We want the pressure at which OsO2 (rutile) has a density of 11.860 g/cm³, within 0.030 g/cm³. To find it, runs are made with PBEsol in the unnamed plane-wave code. The choice of settings is limited to 0, 5, 10 and 15 GPa, and no further values can be calculated.

At 0 GPa, the starting point, the result is 11.692 g/cm³. The value so far is too low. Since pressure raises the density, the next setting to try is 5 GPa, which gives 11.880 g/cm³. This is within the tolerance of the target, and the search is complete.